**Finding the share of Pt replaced by Pd that gives PtGe (Pnma) a prescribed density**

The question to be answered is at which share of Pt replaced by Pd the density of PtGe (Pnma) reaches 10.60 g/cm³, within 0.20 g/cm³. It is answered by calculations with LDA in VASP 6.6.1. Only a limited set of settings is available for the calculations, namely 0, 25, 50, 75 and 100 %.

A first run is made at 100 %, and a value of 9.55 g/cm³ is obtained. The first run is made at an extreme setting and yields a value that is too low. The remaining settings all lie on one side of it, so 50 % is chosen next. The result is 11.74 g/cm³. A straight line through the last two runs reaches the target at about 76 %. The nearest available setting is 75 %, which gives 10.65 g/cm³. The target of 10.60 g/cm³ is thus met within the tolerance, and the search is complete after three runs.